I searched 10 crystals of space group Cm for one with a band gap of 3.66 eV, allowing 0.10 eV either way. The band gap of each candidate came from a separate HSE06@PBE calculation in GPAW 26.7.0. Before these calculations, the structures were relaxed with PBEsol, which is a different method from the one used for the values here. What we did know from the start is the mean atomic mass of each crystal:

```
candidate      mean atomic mass (u)
In2Sb2Te3S3                   95.21
ZnGe2SnN4                     48.17
InPN2O                        37.96
Al5GaSb6                      77.93
Ge3Sn3Te3SeS2                 91.66
AlIn3As4                      83.89
NaLi7O4                       11.30
Mg2ZnHgSe4                    78.81
MgZnCd2O4                     47.31
GaIn2Sb3N6                    62.39
```

The choice is guided by earlier results for crystals of space group Cm: in those, a higher mean atomic mass mostly came with a smaller band gap. Starting with Al5GaSb6, the calculated band gap is 1.43 eV. The result is below the target. I therefore moved to a crystal with a lower mean atomic mass, namely MgZnCd2O4 (47.31 u), which gives 1.85 eV. That is too low, so the next candidate should have a lower mean atomic mass: NaLi7O4, with a mean atomic mass of 11.30 u. It gives 6.04 eV. Drawing a straight line through the last two points, the target should lie near a mean atomic mass of 31.75 u. The closest remaining candidate is InPN2O at 37.96 u, which gives 3.73 eV. That is close enough to 3.66 eV, so the search stops with this crystal.